This experiment searches 9 crystals of three elements for a density of 11.2 g/cm³, with a tolerance of 0.3 g/cm³. The density of each candidate is obtained separately with SevenNet-l3i5 in SevenNet. Known mean atomic mass of the candidates:

| candidate | mean atomic mass (u) |
|---|---|
| LaAgO2 (P6_3/mmc) | 70 |
| LaCo2C2 (I4/mmm) | 56 |
| AlB2N3 (Cmc2_1) | 15 |
| LiTlRu2 (I4/mmm) | 103 |
| Zr6NiTe2 (P-62m) | 96 |
| Ca3Zr2O7 (I4/mmm) | 35 |
| TlCdAg2 (Pmm2) | 133 |
| RuBiO3 (R3m) | 72 |
| LaRu2Si2 (I4/mmm) | 79 |

For crystals of three elements, previous results show that the density is mostly higher where the mean atomic mass is higher. The next candidate is chosen with this in mind. The search starts with LaCo2C2, which gives 7.4 g/cm³. Too low. Moving to a higher mean atomic mass, the search takes LiTlRu2, whose mean atomic mass is 103 u, and obtains 11.0 g/cm³. The crystal sought has thus been found, and the search is complete.